**Matching a wanted transverse speed of sound within crystals that contain tantalum**

The goal is a transverse speed of sound of 2.998 km/s, with a tolerance of 0.090 km/s. We go through 13 crystals that contain tantalum one at a time and calculate the transverse speed of sound with PBEsol in the unnamed code. From earlier calculations, the volume per atom of every candidate is already known:

\begin{tabular}{lr}
\hline
candidate & volume per atom (Å³) \\
\hline
Ba2LaTaO6 (C2/m) & 15.844 \\
ZrTaMoSi6 (P2) & 14.515 \\
Ta3VC4 (Pm-3m) & 10.509 \\
Zr2TaGe6 (C222) & 16.950 \\
TaNb (P4/mmm) & 17.592 \\
LuTaO4 (Pmn2\_1) & 20.958 \\
Hf3TaSiGe (Aem2) & 17.761 \\
HfTi2TaN4 (I-4m2) & 10.171 \\
Ba2TaRuO6 (Fm-3m) & 13.022 \\
TiTaIrMo (F-43m) & 15.389 \\
ZrTaV4 (F-43m) & 15.230 \\
Ta2I (C2/m) & 20.416 \\
Zr2Ta2CN (P3m1) & 14.684 \\
\hline
\end{tabular}

Among crystals that contain tantalum, a larger volume per atom mostly goes with a lower transverse speed of sound, according to earlier results. The search uses this to choose among the candidates.

1. First, we calculate Ba2LaTaO6 and obtain 2.473 km/s.
2. This is too low, so the next candidate has a smaller volume per atom: ZrTaMoSi6, at 14.515 Å³. It gives 4.544 km/s.
3. A straight line through the last two results puts the target at a volume per atom of about 15.507 Å³. Of the remaining candidates, TiTaIrMo comes nearest (15.389 Å³) and gives 2.966 km/s.

That identifies the crystal in question, which ends the search after three runs.